**Screening of crystals of space group Pca2_1 for a specified band gap**

This memo sets out a search among 12 crystals of space group Pca2_1 for a band gap of 5.483 eV within 0.200 eV, calculating one candidate at a time with PBEsol in VASP.

Previous calculations provide the volume per atom for each candidate, as follows.

| candidate | volume per atom (Å³) |
|---|---|
| PdPtSe4 | 19.274 |
| PdPtTe4 | 23.712 |
| ZnSnO3 | 11.118 |
| LiSiNO | 9.824 |
| ZrSe2 | 22.484 |
| ZrO2 | 11.239 |
| GaAlN2 | 10.907 |
| IrSbSe | 19.733 |
| PdPtS4 | 16.527 |
| NaGeNO | 13.038 |
| ScAlN2 | 11.697 |
| WMoC | 12.273 |

The selection draws on earlier results for crystals of space group Pca2_1, in which a larger volume per atom has mostly been accompanied by a smaller band gap.

First candidate: PdPtS4, giving a band gap of 0.000 eV. This is below the target, so a crystal with a smaller volume per atom was chosen next: LiSiNO, whose volume per atom is 9.824 Å³. It gives 5.366 eV. That identifies the crystal sought. The search is complete after two runs.